Calculations with GLLB-SC in GPAW are used to find the biaxial strain in the (001) plane at which the minimum direct gap of TiO2 (Pnma) equals 5.34 eV to within 0.02 eV. Prior to these calculations, all structures had been relaxed with PBEsol. Only -4.5, -3, -1.5 and 0 % are available as settings for the runs.

A first run at -1.5 % gives a value of 5.58 eV. Too high. With one point the trend is unknown, so -3 % is tried next, giving 5.46 eV. Fitting a straight line to the last two results puts the target near -4.5 %. A run at -4.5 %, the nearest available setting, yields 5.35 eV. This is within tolerance of the target, and the search ends.